Here the question is at what biaxial strain in the (001) plane the volume per atom of ZnS (zinc blende) comes to 19.365 Å³ within 0.020 Å³, and it is answered by PBEsol calculations run in VASP. At 0, +0.8, +1.6 and +2.4 %, and at no other setting, runs could be performed.

At 0 %, the initial value is 19.236 Å³. It is known that stretching a crystal usually gives it more volume. With the current value too low, +1.6 % is chosen next and yields 19.466 Å³.

The linear estimate based on the last two runs is about +0.90 %. Running at the nearest available setting, +0.8 %, yields 19.355 Å³. Since this is within the tolerance, no further runs are needed, and the search is complete after three runs.

All runs described above are listed below in the order in which they were made.

```
strain (%)  volume per atom (Å³)
0                         19.236
1.6                       19.466
0.8                       19.355
```